### Ga2Au (antifluorite): choosing the biaxial strain in the (001) plane to reach a given mean nearest-neighbour distance

This section determines the biaxial strain in the (001) plane at which Ga2Au (antifluorite) has a mean nearest-neighbour distance of 2.6510 Å, to within 0.0010 Å, using r2SCAN calculations in the unnamed code. Only a fixed set of settings could be run, namely -1.5, 0, +1.5 and +3 %.

My first calculation was made at +3 % and gave 2.6599 Å.
The last result was too high, and because stretching a crystal usually moves its atoms apart, the following run used 0 %. It returned 2.6422 Å.
From a straight line through the previous two runs, I estimated about +1.5 %. The nearest setting available was +1.5 %, where the value came out as 2.6517 Å.
This is within the tolerance, so the search ended there after three runs.